The question is which of 9 crystals that contain yttrium reaches a formation energy of -3.107 eV/atom, with a tolerance of 0.100 eV/atom. PBEsol calculations in the unnamed code test one candidate at a time. The table lists the mean nearest-neighbour distance for each candidate, taken from earlier calculations.

```
candidate  structure  mean nearest-neighbour distance (Å)
YScSi2O7        C2/m                                 1.73
CeYAg2Se4       C2/m                                 2.81
Y3In2N5         Immm                                 2.38
YGaN2           P3m1                                 2.02
YSc2N3        P2_1/m                                 2.25
LaYCo2O6       P-3m1                                 1.96
Y2O3            R-3c                                 2.22
Y2ScAu3O6       C2/m                                 2.06
YNbMo2          P2/m                                 2.74
```

Among crystals that contain yttrium, a larger mean nearest-neighbour distance mostly goes with a higher formation energy, according to earlier results. The choice of candidate follows this.

The search starts with YNbMo2, which gives 0.334 eV/atom. That lies above the target. Choosing a smaller mean nearest-neighbour distance leads to YScSi2O7, at 1.73 Å, which gives -3.277 eV/atom. Since the value is too low, LaYCo2O6 follows, with its larger mean nearest-neighbour distance of 1.96 Å. The result is -2.120 eV/atom. After three runs, the search ends without a match. The results and the search rule point to a mean nearest-neighbour distance between 1.73 Å and 1.96 Å, and none of the remaining untried candidates lies in that range. The closest was YScSi2O7, with -3.277 eV/atom.